We want the biaxial strain in the (10-10) plane at which Ta2Nb2CrN5 (P-6m2) has a mean nearest-neighbour distance of 2.1742 Å, within 0.0010 Å. To find it, runs are made with PBEsol in VASP. Runs are possible at -1.2, 0, +1.2 and +2.4 % and at no other settings.

Starting at 0 %, we obtain 2.1700 Å.

The value so far is too low. Since stretching a crystal usually moves its atoms apart, the next setting to try is +2.4 %, which gives 2.1778 Å.

From the last two runs, a linear estimate places the target near +1.3 %. The run at +1.2 %, the nearest available, yields 2.1739 Å.

This is within the tolerance of the target, and the search is complete.